At what shear strain between [001] and [110] does MgO (rock salt) reach a minimum direct gap of 8.34 eV, within 0.01 eV? Calculations with DSH in the unnamed plane-wave code can answer that, as follows. The atomic positions and cell shapes were taken from a prior r2SCAN relaxation. Runs can be set up at 0, +1.5, +3 and +4.5 %, but not at any setting other than these.

Starting at 0 %, the calculation gives 8.46 eV. At an end of the range, the first value was too high. There is nothing further out to try, so the search steps inward to +3 %, where the value is 8.34 eV. This result is close enough to 8.34 eV, and the search ends after two runs.